**Ga7Te10 (R32): setting change in volume per atom by pressure**

This search looks for the pressure at which the change in volume per atom of Ga7Te10 (R32) comes to −8.981 %, to within 0.900 %. PET-MAD-S 1.6 calculations, run in UPET 0.3.1. Only 2, 4, 6 and 8 GPa are open for calculation.

At 6 GPa the result is −15.325 %. The value is below target. To find the direction, a second run at 2 GPa gives −7.251 %. Between 2 GPa and 6 GPa the target is crossed, so 4 GPa is tried: −11.919 %. The target of −8.981 % is bracketed by the neighbouring settings 2 GPa and 4 GPa, yet both results miss the tolerance. The nearer one is 2 GPa, giving −7.251 %. A straight line between them reaches −8.981 % at about 2.7 GPa. No available setting meets the target.